## The Poisson's ratio of ZnO (zinc blende) as a function of biaxial strain in the (001) plane

At which biaxial strain in the (001) plane does the Poisson's ratio of ZnO (zinc blende) come to 0.376, within 0.001? We answer this with calculations using PBEsol in Quantum ESPRESSO 7.5. The settings available for the runs were -2, -1, 0, +1 and +2 %, and no others.

The first run, at -2 %, gives 0.388. With the first run at an extreme setting and its value too high, every remaining setting lies on one side of it. Of these, we take 0 % next, and it gives 0.379. A straight line through the last two runs reaches the target at about +0.7 %. The nearest available setting is +1 %, which gives 0.375. With this result inside the tolerance, we can stop the search.